# Selecting from crystals that contain copper by formation energy

This search covers 11 crystals that contain copper, and the aim is a formation energy of -0.8624 eV/atom within 0.0400 eV/atom. Candidates are calculated one by one with PBEsol in GPAW.

For every candidate, the known mean atomic mass is given in the following table.

\begin{tabular}{lrr}
\hline
candidate & structure & mean atomic mass (u) \\
\hline
MnInCu2 & Heusler & 74 \\
Zr3HfCu2 & Cm & 97 \\
FeCuO2 & C2/m & 38 \\
In2Ni2CuAg & Amm2 & 86 \\
Ti2CuRu & P4/mmm & 65 \\
MnGa2Cu & P4/mmm & 64 \\
ZrAlCu2 & Heusler & 61 \\
CuPb2H4BrClO4 & P4mm & 51 \\
In3CuAu2 & P3m1 & 134 \\
Co2NiCuO4 & P2/m & 38 \\
K4NaCuSb2 & R-3m & 61 \\
\hline
\end{tabular}

The choice draws on earlier results for crystals that contain copper: those with a higher mean atomic mass mostly show a higher formation energy.

First in line is In3CuAu2, whose formation energy is 0.0160 eV/atom. This is too high, so a crystal with a lower mean atomic mass is next: MnInCu2, with 74 u. It gives 0.0878 eV/atom. This does not follow the rule of thumb: MnInCu2 lies further from the target than before, so more than the mean atomic mass is involved. The search continues. Since the result is above the target, the next candidate has a lower mean atomic mass. The choice is FeCuO2 (38 u), which gives -0.8854 eV/atom. That value lies close enough to -0.8624 eV/atom, and this crystal ends the search after three runs.